Setting the strain along [001] under uniaxial stress to match a wanted mean nearest-neighbour distance for V3Co (Pm-3n)

At what strain along [001] under uniaxial stress does V3Co (Pm-3n) reach a mean nearest-neighbour distance of 2.354 Å, to within 0.001 Å? To find out, we run PBEsol calculations in the unnamed plane-wave code at several settings. Only the following settings are available for runs: -3, -2, -1 and 0 %.

To begin, we calculate at 0 %. The result is 2.363 Å.

Running -2 % next gives 2.345 Å. This setting was chosen because the value was too high and stretching a crystal usually moves its atoms apart.

From the last two runs, a linear estimate lands at about -1.0 %. The closest setting we have is -1 %. There the value is 2.354 Å.

That is close enough to 2.354 Å, and the search ends after three runs.